The task here is to find the biaxial strain in the (100) plane at which the volume per atom of AlGa2N3 (Cm) comes to 10.7 Å³, within 0.1 Å³. We answer it by calculation with PBE in VASP. For this question the available settings are -4.5, -3, -1.5 and 0 %, and the answer must be drawn from among them.

We begin at 0 % and obtain 11.4 Å³.

It helps here to recall that stretching a crystal usually gives it more volume. The value obtained so far is too high, so the next run uses −1.5 %, on the side this indicates, and yields 11.2 Å³.

A straight line through the last two points meets the target at about −5.2 %. The nearest available setting, −4.5 %, yields 10.7 Å³.

The target of 10.7 Å³ is thus met within the tolerance, and the search ends.